**Finding the strain along [0001] under uniaxial stress that gives GaAlAs2 (R3m) the wanted minimum direct gap**

At which strain along [0001] under uniaxial stress does the minimum direct gap of GaAlAs2 (R3m) reach 0.631 eV, within 0.009 eV? We answer this with PBEsol calculations in VASP 6.6.1. We can run calculations at 0, +1.2, +2.4 and +3.6 %, and at no other settings.

A first calculation at 0 % yields 0.811 eV.

Next came +1.2 %, which gave 0.771 eV. It was chosen because the first run, made at the outermost setting, had produced a value that was too high, leaving only the settings on one side.

Going the right way, but not yet far enough, we take the next run at +2.4 % and obtain 0.710 eV.

A straight line through the last two runs reaches the target at about +4.0 %. The nearest available setting is +3.6 %, which gives 0.629 eV.

That is within the tolerance, so the search stops here.